Adjustment of biaxial strain in its plane to reach a set electron affinity for Sc2TeSe2 (single layer)

This search determined the biaxial strain in its plane at which the electron affinity of Sc2TeSe2 (single layer) equalled 4.57 eV within 0.01 eV, using PBEsol in the unnamed plane-wave code. The available settings were limited to 0, +1.2, +2.4 and +3.6 %, and no runs were made at other values.

The first run, at 0 %, gave 4.68 eV. The value from the first run was too high, and that run had already used a setting at the limit of the range. This left settings on one side only. The run with +1.2 % gave 4.64 eV. A linear estimate from the last two runs gave about +3.3 %, and the calculation was therefore made at +3.6 %, the nearest setting, yielding 4.57 eV. The target of 4.57 eV was thereby met within the tolerance, and the search ended after three runs.